The question was what biaxial strain in its plane brings the ionisation energy of CdCl2 (single layer) to 8.911 eV, give or take 0.005 eV. I searched for the answer with HSE06 in Quantum ESPRESSO. The structures themselves come from an earlier relaxation with PBEsol. Runs are possible only at -0.8, 0, +0.8 and +1.6 %.

Starting at 0 %, I got a value of 8.851 eV.
The value was below the target. Since a single run doesn't show the direction, I made a second one at +0.8 %, which gave 8.882 eV.
The last two runs, joined by a straight line, point to about +1.55 %. I went with +1.6 %, the closest I could do, which gave 8.911 eV.
That meets the target: at +1.6 % the value is 8.911 eV. It took three runs in all.